W3MoS8 (Pmm2): mean nearest-neighbour distance against biaxial strain in the (010) plane

Which biaxial strain in the (010) plane brings the mean nearest-neighbour distance of W3MoS8 (Pmm2) to 2.4031 Å, within 0.0006 Å? PET-OMat-S+D3(BJ) calculations in UPET give the answer. Calculations can be done at -1.5, -1, -0.5 and 0 % and at no other settings.

The search starts at 0 %, which gives 2.4043 Å. The current result is too high. This points to −1 %, because stretching a crystal usually moves its atoms apart, and the run at −1 % gives 2.3984 Å.

The target lies between the results at −1 % and 0 %, so the next run is at −0.5 %, between them: 2.4013 Å. The results for −0.5 % and 0 % lie on either side of the target 2.4031 Å, but neither is within tolerance. The closest is 0 % at 2.4043 Å. A straight line between the two results reaches the target at about −0.20 %.